Locating the strain along [0001] under uniaxial stress at which CuAuSn2 (P-3m1) reaches a set Fermi velocity

At which strain along [0001] under uniaxial stress does the Fermi velocity of CuAuSn2 (P-3m1) reach 11.229 ×10⁵ m/s, within 0.010 ×10⁵ m/s? We answer this with PBEsol calculations in Quantum ESPRESSO 7.5. Only the settings 0, +1.2, +2.4 and +3.6 % can be computed, and the search is restricted to them.

The search begins at 0 %, which gives 11.455 ×10⁵ m/s. Run one was made at the edge of the available settings. Its value was too high, which leaves settings on one side only. Setting +1.2 % comes next and gives 11.398 ×10⁵ m/s. Since the last step fell short, we go on to +2.4 %, which returns 11.329 ×10⁵ m/s. A straight line through the last two runs reaches the target at about +4.1 %. The nearest available setting is +3.6 %, which gives 11.232 ×10⁵ m/s. The target is reached at +3.6 %, where the value is 11.232 ×10⁵ m/s.